Screening crystals of space group I4/mmm for a target minimum direct gap

The search is for a crystal among 10 crystals of space group I4/mmm whose minimum direct gap is 1.7 eV within 0.1 eV. Calculations with PBE+D3(BJ) in VASP 6.6.1 are done for one candidate at a time.

Earlier calculations provide formation energy for all candidates, as summarised below.

```json
[
  {"candidate": "Ca4BiI5", "formation energy (eV/atom)": -1.5947},
  {"candidate": "Cs2Na2Br2O", "formation energy (eV/atom)": -1.4645},
  {"candidate": "Nb2PbAs2O9", "formation energy (eV/atom)": -1.8127},
  {"candidate": "Na2Tl2Br2O", "formation energy (eV/atom)": -1.0642},
  {"candidate": "Ca4SbI5", "formation energy (eV/atom)": -1.6392},
  {"candidate": "Mg3Ga2Cl2O5", "formation energy (eV/atom)": -1.8632},
  {"candidate": "Sr3Ga2Cl2O5", "formation energy (eV/atom)": -2.4910},
  {"candidate": "Ca3Ga2Cl2O5", "formation energy (eV/atom)": -2.4598},
  {"candidate": "Ca4PI5", "formation energy (eV/atom)": -1.6905},
  {"candidate": "Nb2PbBi2O9", "formation energy (eV/atom)": -2.0354}
]
```

Previous results on crystals of space group I4/mmm were used as a guide. For these, a higher formation energy has mostly been accompanied by a smaller minimum direct gap. Na2Tl2Br2O was calculated first and gives 0.7 eV. This is too low, so a crystal with a lower formation energy is taken next: Ca4SbI5, with a formation energy of −1.6392 eV/atom. It gives 1.7 eV. This crystal meets the tolerance and is the one that was looked for.